We seek the thickness of a film with (001) faces at which Ni2Mo (Immm) has a density of states near the Fermi level of 0.946 states/eV per atom, within 0.030 states/eV per atom. The calculations use PBEsol in Quantum ESPRESSO 7.5. The search is limited to the settings 3.8, 7.6, 11.4 and 15.2 Å.

The search begins at 3.8 Å. This gives 2.126 states/eV per atom.

An extreme setting was tried first. The value there is too high. Only one direction is left open. Setting 7.6 Å is run next. It yields 1.188 states/eV per atom.

This moved toward the target but did not reach it. The next setting is 11.4 Å, beyond the last. It yields 1.038 states/eV per atom.

The value moved toward the target but fell short of it. We go further, to 15.2 Å. The result is 0.955 states/eV per atom.

The target of 0.946 states/eV per atom is met within the tolerance. The search stops here.